At what biaxial strain in the (001) plane does the volume per atom of ZnHgSeS (Pmm2) come to 24.89 Å³, within a tolerance of 0.06 Å³? This is settled by calculations at the MACE-MPA-0 level in MACE 0.3.16. Calculations are, however, available only at -3, -1.5, 0, +1.5 and +3 %, so the answer must be drawn from these settings alone.

Starting at 0 %, one obtains 25.21 Å³.

−3 % is the setting taken next. The reasoning is straightforward: the value is at present too high, and stretching a crystal usually gives it more volume. At −3 % the calculation gives 24.59 Å³.

A straight line through the last two runs reaches the target at about −1.5 %. The nearest available setting is −1.5 %, which gives 24.91 Å³.

With the target met to within the tolerance, nothing further is required.